### Finding the biaxial strain in the (100) plane that gives Al4Ni4CuIr (Cm) a set volume per atom

Using PBEsol in VASP 6.6.1, we searched for the biaxial strain in the (100) plane giving a volume per atom of 11.68 Å³ for Al4Ni4CuIr (Cm), to within 0.04 Å³. The available runs covered -3, -1.5, 0, +1.5 and +3 % and no other settings.

A first run at 0 % gave 11.99 Å³. The value was too high. Since stretching a crystal usually gives it more volume, the next run used −1.5 %, which gave 11.79 Å³. A linear estimate from the last two runs put the target near −2.3 %, so we ran at −3 %, the closest setting available. It gave 11.60 Å³. Between the neighbouring settings −3 % and −1.5 % the result passed the target of 11.68 Å³, but both values were outside the tolerance. We therefore recorded −3 %, whose value of 11.60 Å³ was closest, and noted that a straight line between the two results reached the target at about −2.4 %.